### Finding the biaxial strain in the (100) plane that gives Ba2ZnBiSb (Ima2) a chosen density

At which biaxial strain in the (100) plane does the density of Ba2ZnBiSb (Ima2) reach 5.95 g/cm³? We allow a tolerance of 0.02 g/cm³ and find the answer with PBE calculations in VASP 6.6.1. To answer this, we work with a short list of settings: -1.2, 0, +1.2 and +2.4 %. No other settings can be used for the runs.

The search starts at +1.2 %, where the result is 5.79 g/cm³. Let us use what we know from physics. The current value is too low, and stretching a crystal usually lowers its density. That points us toward -1.2 %, and the calculation gives 6.00 g/cm³.

The results at -1.2 % and +1.2 % lie on either side of the target. A setting between them, 0 %, is the natural next choice. It gives 5.89 g/cm³. Between -1.2 % and 0 % there is no further setting to try, and the target of 5.95 g/cm³ falls between their results. Since neither lies within the tolerance, no setting matches. Of the two, -1.2 % comes closest, giving 6.00 g/cm³. Joining the two results by a straight line, we would reach the target at about -0.7 %.